**Finding the strain along [0001] under uniaxial stress at which Na2MgSn (P6_3/mmc) reaches a target mean nearest-neighbour distance**

At which strain along [0001] under uniaxial stress does the mean nearest-neighbour distance of Na2MgSn (P6_3/mmc) reach 3.0497 Å, within 0.0020 Å? We answer this with MACE-MPA-0+D3(BJ) calculations in MACE. The settings you can choose from are -1, 0, +1 and +2 %, and nothing in between can be run.

Our first run is at 0 %. The result is 3.0368 Å.

So far the value is too low. Since stretching a crystal usually moves its atoms apart, the next run uses +1 %, which gives 3.0493 Å.

That is close enough to the target of 3.0497 Å, and we stop after two runs.